Finding the strain along [001] under uniaxial stress at which Ti3TaSi4 (Pmmm) reaches the wanted volume per atom

My goal was a volume per atom of 15.01 Å³ for Ti3TaSi4 (Pmmm), within 0.01 Å³, by adjusting the strain along [001] under uniaxial stress. I did the calculations in UPET at the PET-OMat-S level. Any run I do has to be at one of -1, 0, +1 and +2 %, as no other settings are possible.

Starting at +1 %, I got a value of 15.07 Å³. The last result was too high, and since stretching a crystal usually gives it more volume, -1 % was the sensible next setting. That run gave 15.00 Å³. Close enough to the target, so I stopped here. From an interpolation between the runs, I'd put the point of exactly 15.01 Å³ at roughly -0.71 %.